We calculate the density of 17 crystals of space group R-3 one by one with r2SCAN+D3(BJ) in VASP 6.6.1 until one reaches 3.466 g/cm³ within 0.100 g/cm³. The mean atomic mass of each candidate is already known and appears in the following table.

```
candidate  mean atomic mass (u)
ScCl3                     37.83
MgGeO3                    28.99
CaGeH6                    14.84
SiSbS3                    49.20
Sn2H2O3                   41.06
CdPSe3                    76.06
BiI3                     147.42
Si2H2O3                   15.17
CrSiTe3                   92.58
PI3                      102.92
SiSbTe3                  106.53
CrGeTe3                  101.49
S                         32.06
LaI3                     129.90
MgGeH6                    12.87
AgBiP2Se6                 85.26
InGeTe3                  114.05
```

Earlier results for crystals of space group R-3 show that those with a higher mean atomic mass mostly have a higher density. This guides the choice of candidates. The first candidate is S, and its density comes out as 2.304 g/cm³. The result is too low. A higher mean atomic mass points to CdPSe3, with 76.06 u, and the calculation gives 5.117 g/cm³. A straight line through the last two results crosses the target at a mean atomic mass near 50.24 u. We therefore calculate SiSbS3, whose mean atomic mass of 49.20 u is closest, and get 3.524 g/cm³. With this value within the tolerance, the search has found its crystal after three runs.